## Matching a wanted formation energy across crystals of space group I4/mmm

Using the unnamed code with PBEsol, the workflow calculates the formation energy of 11 crystals of space group I4/mmm one by one until it finds a value of -0.66 eV/atom, within 0.10 eV/atom.

The table below lists the mean nearest-neighbour distance of each candidate, as known from earlier calculations.

| candidate | mean nearest-neighbour distance (Å) |
|---|---|
| Fe3Co2 | 2.43 |
| La2CuO4 | 2.19 |
| Gd2CuO4 | 2.12 |
| Sc2CuO4 | 1.99 |
| Ca2CuCl2O2 | 2.30 |
| ThPt2B2C | 1.95 |
| Nd2CoO4 | 2.12 |
| AlCuPd2 | 2.61 |
| Ti2Mo | 2.67 |
| HfNi2Si2 | 2.37 |
| Nd2MnO4 | 2.13 |

Among crystals of space group I4/mmm, earlier results show that those with a larger mean nearest-neighbour distance mostly have a higher formation energy. This guides the choice of the next candidate.

Starting the search, Nd2MnO4 is calculated first and gives -2.77 eV/atom. With the last result too low, AlCuPd2 is chosen next for its larger mean nearest-neighbour distance of 2.61 Å. Its calculation gives -0.65 eV/atom. This crystal satisfies the target within the tolerance, which ends the search after two runs.